Goal: find the strain along [001] under uniaxial stress that gives Pb4Se3S (P4/mmm) a density of 7.982 g/cm³, to within 0.020 g/cm³. Each run is a PBE calculation in CP2K. We can only run the calculations at -4.5, -3, -1.5 and 0 %.

The first run, at 0 %, gives 7.783 g/cm³. Because stretching a crystal usually lowers its density, a result that is too low calls for a move toward −3 %. That run gives 7.983 g/cm³. The result meets the tolerance. We stop here. For exactly 7.982 g/cm³, interpolation gives about −2.99 %.